## Finding the strain along [100] under uniaxial stress that gives GeSnO4 (Cmmm) a wanted volume per atom

Here we search for the strain along [100] under uniaxial stress that gives GeSnO4 (Cmmm) a volume per atom of 10.58 Å³, within 0.02 Å³, using LDA in CP2K. Keep in mind that runs can be done at 0, +1.5, +3 and +4.5 % and nowhere in between.

Start with 0 %: the result is 10.37 Å³.

So far the result is too low. We know that stretching a crystal usually gives it more volume, so we move to +1.5 % and get 10.48 Å³.

Draw a straight line through the last two results: it hits the target near +2.9 %. The nearest setting we can use is +3 %, and it gives 10.59 Å³.

This is within the tolerance, so the search stops here.